# Setting the refractive index at 589 nm with excitons of CO2 (Pbcn) by pressure

The refractive index at 589 nm with excitons of CO2 (Pbcn) depends on the pressure. Target: 1.554, tolerance 0.007. Each run is a G0W0+BSE calculation in VASP. Structures were not relaxed in these runs. They had been relaxed earlier with HSE06+D3. Runs are possible at 0, 1.5, 3, 4.5 and 6 GPa only.

The first run is at 1.5 GPa. It gives 1.473. The value is below target. To find the direction, we run at 4.5 GPa. Result: 1.536. The last two points, joined by a straight line, hit the target near 5.4 GPa. Next run: 6 GPa. Result: 1.556. The target was 1.554. This result is within the tolerance, so the search stops.